Searching crystals that contain selenium for a target band gap

Which of 10 crystals that contain selenium has a band gap of 3.22 eV, within 0.10 eV? The band gap is calculated for one candidate at a time with TPSS in VASP 6.6.1. The calculations start from structures that were relaxed earlier with r2SCAN.

Each candidate's mean atomic mass is already known. The table below lists these values.

| candidate | structure | mean atomic mass (u) |
|---|---|---|
| Mg3Se2S | I-4m2 | 44 |
| Mg3Zn3Se4S2 | Pmn2_1 | 54 |
| Cd4Te3Se | Pmm2 | 114 |
| Mg5SeS4 | Imm2 | 33 |
| Hg5Te4Se | Imm2 | 159 |
| HfPtTe2Se2 | P2/m | 131 |
| Cd6Te4SeS | P3 | 108 |
| Zn5Te4Se | Imm2 | 92 |
| In4GeSb2Se | I-42m | 107 |
| Cd5Te4Se | Imm2 | 115 |

The choice of candidates is guided by earlier results for crystals that contain selenium: there, a higher mean atomic mass mostly comes with a smaller band gap. The first candidate is Mg3Se2S, with a calculated band gap of 3.04 eV. To bring the value up, the next candidate should have a lower mean atomic mass. The choice is Mg5SeS4, at 33 u, which gives 3.18 eV. This value matches 3.22 eV within the tolerance, so this crystal is the one that was looked for.